# Controlling the volume per atom of Al2Au (antifluorite) through the strain along [001] under uniaxial stress

Calculations with PBE in SIESTA were used to establish the strain along [001] under uniaxial stress at which Al2Au (antifluorite) attained a volume per atom of 18.767 Å³, with a tolerance of 0.007 Å³. The grid of settings comprised -1.5, -0.75, 0, +0.75 and +1.5 % only.

The first run, at 0 %, gave 18.843 Å³. The value obtained so far was too high. Since stretching a crystal usually gives it more volume, the next run used -0.75 %, which gave 18.808 Å³. The straight line through the previous two runs crossed the target at about -1.63 %. At -1.5 %, the setting nearest to this, the value was 18.769 Å³. This agreed with the target of 18.767 Å³ within the tolerance, and no more runs were needed after three runs.